My goal was a maximum atomic spin moment of 3.673 μB for CaMn2Sb2 (P-3m1), within 0.010 μB, by adjusting the pressure. I did the calculations in VASP 6.6.1 at the PBE level. Runs are possible only at 0, 2, 4 and 6 GPa.

At 6 GPa, the first result was 3.596 μB. The value from my first run was too low, and that run had used the last setting available in that direction. That left one side only, so I tried 4 GPa and got 3.672 μB. This is close enough to 3.673 μB, and the search ended with that run.